### TiAl2CoNi2 (Amm2): matching a target lattice parameter b by varying the pressure

The task was to set the pressure so that TiAl2CoNi2 (Amm2) had a lattice parameter b of 4.029 Å, within 0.003 Å. Calculations with r2SCAN in GPAW answered it. The available settings were 0, 4, 8 and 12 GPa. No others could be used.

A first run at 0 GPa came out at 4.052 Å. So far the result was too high. It is known that pressure usually shortens the lattice parameters. That pointed to 4 GPa as the next setting. The run gave 4.028 Å. That fell within the tolerance. No further run was needed.